The minimum direct gap of crystals of space group P3m1: a search for a target value

We seek, among 9 crystals of space group P3m1, a crystal with a minimum direct gap of 1.318 eV. A deviation of 0.100 eV is accepted. Each candidate is calculated separately with r2SCAN, using the unnamed code. The crystal structures had been relaxed beforehand with PBEsol.

Below, the candidates appear with their known mean atomic mass.

```
candidate  mean atomic mass (u)
MgZnO2                     30.4
In2TlP3                    87.8
SiC                        20.0
AlIn2Sb3                  103.7
HfSiSn2O8                  47.7
Ga2InBN4                   40.1
ZrSiSn2O8                  40.4
In6AsP5                    76.6
Al2InAsP2                  50.9
```

We draw on earlier results for crystals of space group P3m1. In these, a higher mean atomic mass usually comes with a smaller minimum direct gap. The search is guided accordingly.

The search starts with SiC, which gives 3.537 eV.

The value is too high. A higher mean atomic mass is called for, so In6AsP5 comes next (76.6 u). The result is 0.804 eV.

This is too low. The next candidate should have a lower mean atomic mass. We take HfSiSn2O8, with a mean atomic mass of 47.7 u. It gives 3.527 eV.

Too high. We move to a higher mean atomic mass and select Al2InAsP2, with 50.9 u. There the value is 2.238 eV.

The search ends here without a match. The results so far, together with the rule that guided the search, place the wanted crystal at a mean atomic mass between 50.9 u and 76.6 u. None of the untried candidates lies in that range. The closest result was that of In6AsP5, at 0.804 eV.